The question is which of 13 films that contain oxygen has an ionisation energy of 5.362 eV, to within 0.100 eV. We answer it with HSE06 calculations in VASP 6.6.1, one candidate at a time. The structures come from a prior relaxation with PBE.

The table below lists the band gap of each candidate from earlier calculations.

\begin{tabular}{lrrr}
\hline
candidate & crystal structure & film & band gap (eV) \\
\hline
Al2O3(0001) & R-3c & 8.7 Å & 6.26 \\
Cu3AgO2(0001) & R-3m & 6.1 Å & 2.20 \\
Bi2SeO2(100) & I4/mmm & 7.9 Å & 2.20 \\
TiGe2O6(001) & C2 & 5.9 Å & 4.43 \\
CdO(110) & zinc blende & 7.3 Å & 1.75 \\
RhAgO2(11-20) & R-3m & 6.2 Å & 1.33 \\
TiSiO4(100) & Cmmm & 12.6 Å & 2.87 \\
LiAlO2(11-20) & R-3m & 12.7 Å & 5.10 \\
ZrSiO4(001) & I4\_1/a & 13.3 Å & 5.72 \\
TiO2(001) & C2/m & 19.0 Å & 3.96 \\
SrCeO3(11-20) & P3m1 & 7.7 Å & 3.63 \\
ZrTiO4(100) & P2\_1 & 9.9 Å & 4.05 \\
LaBO3(010) & P2\_1/m & 10.3 Å & 5.49 \\
\hline
\end{tabular}

Earlier results for films that contain oxygen show that those with a larger band gap mostly have a higher ionisation energy, and this trend guides the choice among the candidates.

We start with ZrTiO4(100), whose ionisation energy comes out at 8.252 eV. Being above the target, this points to a crystal with a smaller band gap, and RhAgO2(11-20), at 1.33 eV, yields 5.414 eV. With this result, the search finds the crystal that matches the target of 5.362 eV.